### Screening of crystals of four elements for a target formation energy

From a set of 9 crystals of four elements, a crystal with a formation energy of -3.1049 eV/atom, within 0.0800 eV/atom, is to be found by successive PBEsol calculations with Quantum ESPRESSO. For every candidate, the mean atomic mass is already available and is listed below.

| candidate | mean atomic mass (u) |
|---|---|
| Ti2TaSi4Ge2 (C222) | 59 |
| Sc4NiPd3Sb4 (P-43m) | 87 |
| TiIr4RuW2 (Pmm2) | 161 |
| Ba2La2CuO6 (I4/mmm) | 65 |
| HfTi2NbO8 (C222) | 41 |
| NaHf2AlO6 (P4/mmm) | 50 |
| Al6CuPt3Ir2 (Cmmm) | 100 |
| SrPd2AsP (P4mm) | 81 |
| Ba2MnIn2O6 (I4/mmm) | 60 |

Earlier results for crystals of four elements show that a higher mean atomic mass mostly goes with a higher formation energy, and this trend is used to guide the choice of candidates. A value of -0.3982 eV/atom is obtained for TiIr4RuW2, the first candidate. The result lies above the target, and the next candidate is therefore Ba2La2CuO6, whose mean atomic mass is lower at 65 u. A value of -2.5602 eV/atom is obtained. Taking a straight line through the preceding two results, a mean atomic mass near 41 u is predicted. Among the remaining crystals, HfTi2NbO8 (41 u) is nearest and yields -3.1070 eV/atom. With this value, the target of -3.1049 eV/atom is reached, and this crystal was taken as the answer after three runs.